**Screening crystals of space group P3m1 by minimum direct gap**

Target: a minimum direct gap of 0.90 eV, give or take 0.05 eV. Candidates: 9 crystals of space group P3m1. Method: r2SCAN+SOC in the unnamed code, one crystal per run. The crystal structures were relaxed beforehand with r2SCAN, a different method from the one used here.

The mean atomic mass of every candidate is already known:

| candidate | mean atomic mass (u) |
|---|---|
| Sr3SiS | 64.60 |
| MgHgTe2 | 120.02 |
| Al6Sb2AsP3 | 47.77 |
| HgGeS | 101.76 |
| Mg2Zn2TeS3 | 50.39 |
| Si7SnC8 | 25.71 |
| Y3Sc2InN6 | 46.29 |
| Cd4TeSe3 | 101.77 |
| Ca3SiS | 36.08 |

Among crystals of space group P3m1, a higher mean atomic mass has mostly gone with a smaller minimum direct gap in earlier results, so the search uses that.

Starting with MgHgTe2, we get a minimum direct gap of 0.39 eV. The value falls short. A lower mean atomic mass should help, so Cd4TeSe3, at 101.77 u. It gives 0.31 eV. Cd4TeSe3 moves us away from the target instead of toward it. The mean atomic mass alone does not settle it. We go on searching. Since that is too low, we pick a crystal with a lower mean atomic mass, namely Sr3SiS at 64.60 u. It gives 0.93 eV. That fits, so the search stops with this crystal after three runs.